The question was which of 14 crystals of the NiAs type had a band gap of 0.82 eV, within 0.20 eV. I calculated the band gap for one candidate at a time with r2SCAN in the unnamed plane-wave code. Here is the mean atomic mass for each candidate, which was known beforehand.

| candidate | mean atomic mass (u) |
|---|---|
| IrO | 104.11 |
| NaH | 12.00 |
| HgH | 100.80 |
| ZrB | 51.02 |
| KCl | 37.27 |
| CuI | 95.22 |
| NiS | 45.38 |
| HfN | 96.25 |
| GaN | 41.87 |
| BaS | 84.70 |
| PtTe | 161.34 |
| AgCl | 71.66 |
| HfC | 95.25 |
| BN | 12.41 |

Earlier results for crystals of the NiAs type showed that those with a higher mean atomic mass mostly had a smaller band gap, so I used that to guide the choice.

My first pick was HfN, with a result of 0.00 eV.

That was too low, so I took a crystal with a lower mean atomic mass next: AgCl, with a mean atomic mass of 71.66 u. It gave 1.48 eV.

The last two points, on a straight line, pointed to a mean atomic mass of about 82.63 u. Among the remaining crystals, BaS with 84.70 u was closest. It gave 2.80 eV.

The step to BaS led away from the target, against expectation, so the mean atomic mass did not tell the whole story. The search continued. Since the value was too high, I went for HfC, with a higher mean atomic mass of 95.25 u. It came out at 0.00 eV.

A straight line through the last two results put the target at a mean atomic mass of about 92.16 u. Of the crystals left, CuI came nearest (95.22 u), and it gave 0.84 eV.

That was within the tolerance of the target, so this crystal was the one I was looking for.